Which biaxial strain in the (110) plane gives LaRhGe3 (I4mm) the volume per atom we want?

For LaRhGe3 (I4mm), which biaxial strain in the (110) plane gives a volume per atom of 19.921 Å³, within 0.050 Å³? I find out by running PBEsol calculations in the unnamed plane-wave code. Runs are available at -2.4, -1.2, 0, +1.2 and +2.4 % and at no other setting.

The first calculation is at 0 %. It gives 19.385 Å³.

With the value too low, I look at what we know: stretching a crystal usually gives it more volume. This points me to +1.2 %, and that run gives 19.660 Å³.

A straight line through the last two runs reaches the target at about +2.3 %. The nearest setting available is +2.4 %, and it gives 19.948 Å³.

The result lies within the tolerance, so I am done after three runs.

Here are all of these runs in one table, in the order I carried them out.

```
strain (%),volume per atom (Å³)
0,19.385
1.2,19.660
2.4,19.948
```